## Looking through crystals that contain beryllium for a crystal with a given volume per atom

We search 12 crystals that contain beryllium for one with a volume per atom of 14.9 Å³ to within 0.4 Å³, running PET-OMAD-S+D3(BJ) calculations in UPET one candidate at a time.

The table below gives the known mean atomic mass of each candidate.

<table>
<tr><th>candidate</th><th>structure</th><th>mean atomic mass (u)</th></tr>
<tr><td>BeO</td><td>wurtzite</td><td>12.51</td></tr>
<tr><td>BeTe</td><td>zinc blende</td><td>68.31</td></tr>
<tr><td>BeS</td><td>rock salt</td><td>20.54</td></tr>
<tr><td>ZnBeS2</td><td>Pmc2_1</td><td>34.63</td></tr>
<tr><td>Be2TeS</td><td>P-4m2</td><td>44.42</td></tr>
<tr><td>BeCl2</td><td>Ibam</td><td>26.64</td></tr>
<tr><td>Be2SeS</td><td>I-42d</td><td>32.26</td></tr>
<tr><td>BeSnAs2</td><td>I-42d</td><td>69.39</td></tr>
<tr><td>Be2TeSe</td><td>P-4m2</td><td>56.15</td></tr>
<tr><td>BeCl2</td><td>fluorite</td><td>26.64</td></tr>
<tr><td>ZnBeHgS3</td><td>P3m1</td><td>61.86</td></tr>
<tr><td>BeS</td><td>NiAs type</td><td>20.54</td></tr>
</table>

In earlier results for crystals that contain beryllium, mean atomic mass and volume per atom mostly rise together: a higher mean atomic mass tends to mean a larger volume per atom.

For ZnBeHgS3, the first candidate, we obtain 18.6 Å³. That is too high, so the next candidate should have a lower mean atomic mass: Be2TeS, with 44.42 u. It gives 17.4 Å³. Since the result is above the target, we pick a crystal with a lower mean atomic mass, namely Be2SeS (32.26 u). It gives 15.0 Å³. That lies close enough to 14.9 Å³, so this is the crystal the search was meant to find.